Which of 11 crystals that contain cadmium has a bulk modulus of 45.4 GPa, within 4.0 GPa? We calculate the bulk modulus for one candidate at a time, with SevenNet-0 in SevenNet.

Known formation energy of the candidates, from earlier calculations:

| candidate | structure | formation energy (eV/atom) |
|---|---|---|
| Cd2Pb3Te2Se3 | C2/m | -0.4764 |
| Zn4CdO5 | I-4m2 | -1.3659 |
| MgCd4HgS6 | Cm | -0.6777 |
| Mg2Zn5CdO8 | R3m | -1.6875 |
| Li4Mg2ZnCdAg8 | P2/m | -0.2170 |
| Mg4CdO5 | Immm | -2.3395 |
| Cd2SnTe2Se | Imm2 | -0.3730 |
| Sc2CdO4 | spinel | -2.8757 |
| ZnCd2HgS4 | P1 | -0.5376 |
| Zn11Cd | Pmm2 | 0.0227 |
| MgZn4CdO6 | R3 | -1.5864 |

In earlier results for crystals that contain cadmium, the bulk modulus is mostly lower where the formation energy is higher. This is used to pick candidates.

Starting with MgCd4HgS6, we obtain a bulk modulus of 51.7 GPa. Too high. We move to a higher formation energy and take ZnCd2HgS4 (-0.5376 eV/atom), which gives 53.8 GPa. The result for ZnCd2HgS4 runs against the rule of thumb, showing that formation energy is not the only factor. We continue. Since the value is too high, we pick Cd2SnTe2Se, whose formation energy is higher at -0.3730 eV/atom. The result is 44.2 GPa. This crystal is therefore the one looked for. Search complete after three runs.